The aim is to find, among 10 elemental crystals, one with a product of resistivity and mean free path of 7.6 ×10⁻¹⁶ Ω m² within 0.2 ×10⁻¹⁶ Ω m². Candidates are calculated one at a time with LDA in FLEUR MaX-R8.1. Structural relaxation had been carried out earlier with PBEsol, not with the method of these calculations.

The Fermi velocity of every candidate is known from previous calculations and is tabulated as follows.

| candidate | structure | mean Fermi velocity (×10⁵ m/s) |
|---|---|---|
| Hf | fcc | 4.8 |
| K | bcc | 8.2 |
| Li | bcc | 8.2 |
| Ti | fcc | 3.6 |
| Pb | fcc | 14.2 |
| In | fcc | 14.4 |
| W | bcc | 8.3 |
| Zr | fcc | 5.1 |
| Au | fcc | 13.3 |
| Rh | fcc | 6.3 |

Earlier results for elemental crystals show that those with a higher Fermi velocity mostly have a larger product of resistivity and mean free path. This guides the choice of candidates.

Starting with Ti, the result is 5.1 ×10⁻¹⁶ Ω m². The value lies below the target. The next candidate has a higher Fermi velocity: Rh, at 6.3 ×10⁵ m/s, which gives 3.2 ×10⁻¹⁶ Ω m². Contrary to expectation, the result for Rh moved away from the target. This shows that the Fermi velocity alone is not decisive. The search proceeds. As the value is below the target, W is tried next, having a higher Fermi velocity (8.3 ×10⁵ m/s). It yields 7.6 ×10⁻¹⁶ Ω m². With the target at 7.6 ×10⁻¹⁶ Ω m², this result is close enough, and the search concludes with this crystal.